Which biaxial strain in the (0001) plane gives ZnHgS2 (P3m1) the wanted density

I want the biaxial strain in the (0001) plane at which ZnHgS2 (P3m1) has a density of 6.58 g/cm³, to within 0.01 g/cm³. To find it, I run LDA calculations in SIESTA 5.4.2. For the calculations, I am limited to -3.6, -2.4, -1.2 and 0 %.

At −2.4 % I obtain 6.49 g/cm³.

The result is too low. I know that stretching a crystal usually lowers its density, so the next setting is −3.6 %. It gives 6.58 g/cm³.

This is within the tolerance, so the search ends here after two runs.